Which of 11 crystals that contain silicon has a band gap of 2.27 eV, within 0.30 eV? Candidates are calculated one at a time with r2SCAN+D3(BJ) using the unnamed plane-wave code.

The table below gives the known mean atomic mass of every candidate.

| candidate | mean atomic mass (u) |
|---|---|
| HfTi3Si4 (Pmmm) | 54 |
| Ti3NbSi4 (Pmmm) | 44 |
| MgHfSi2O7 (C2) | 34 |
| HfSiS4 (I4_1/amd) | 56 |
| SiBiTe3 (R-3) | 124 |
| SrSi2 (P4_132) | 48 |
| Cd2SiSnO6 (R3) | 47 |
| SiH9C3Cl (P2_1/m) | 8 |
| Cs2SiF6 (Fm-3m) | 45 |
| SiTe2 (C2/c) | 94 |
| Zn2SiSnO6 (R3) | 37 |

The choice of candidate relies on earlier results for crystals that contain silicon. In those results, the band gap is mostly smaller where the mean atomic mass is higher.

The search starts with Zn2SiSnO6. The result is 3.19 eV. The value exceeds the target. The search moves to a higher mean atomic mass. Cd2SiSnO6 has 47 u and gives 2.38 eV. This crystal is the one that was searched for.